Tuning the band gap of Al2GaAs3 (Imm2) by means of the strain along [100] under uniaxial stress

At what strain along [100] under uniaxial stress does the band gap of Al2GaAs3 (Imm2) reach 1.90 eV, to within 0.03 eV? This is answered with a series of mBJ calculations in VASP. The geometries used here were obtained from an earlier relaxation with PBEsol. The permitted settings are fixed at -3.6, -2.4, -1.2 and 0 %, and no other values can be requested.

The search begins with a run at 0 %. The result is 2.18 eV. The first run used a setting at the end of the available range, and its result was too high. Only settings on one side therefore remain, and the next to try is -1.2 %, which gives 2.09 eV.

A linear estimate from the last two results puts the target at roughly -3.7 %, so the next run is at -3.6 %. It gives 1.84 eV. With the target bracketed by -3.6 % and -1.2 %, the search continues at -2.4 %. The result is 1.97 eV. Between -3.6 % and -2.4 %, which are neighbours among the available settings, the result passes through 1.90 eV without either run landing within the tolerance. The closest result is 1.84 eV, from -3.6 %. Interpolating linearly gives an estimate of about -3.0 %.

Each run discussed in this section appears in the table below, listed in the order in which it was made.

```
strain (%)  band gap (eV)
0                    2.18
-1.2                 2.09
-3.6                 1.84
-2.4                 1.97
```